The task: find the strain along [100] under uniaxial stress at which Cu3Ag2PdSn2 (Pm) has a mean nearest-neighbour distance of 2.7681 Å, within 0.0005 Å. We calculate with PBE in VASP 6.6.1. We treat the settings as a discrete list: -2.4, -1.6, -0.8 and 0 %. A run at any value outside this list is not possible.

At 0 %, our first run yields 2.7706 Å. The last value is too high, and stretching a crystal usually moves its atoms apart. So we step to -0.8 %, where the calculation returns 2.7681 Å. That value lies close enough to the target, 2.7681 Å, and we stop after two runs.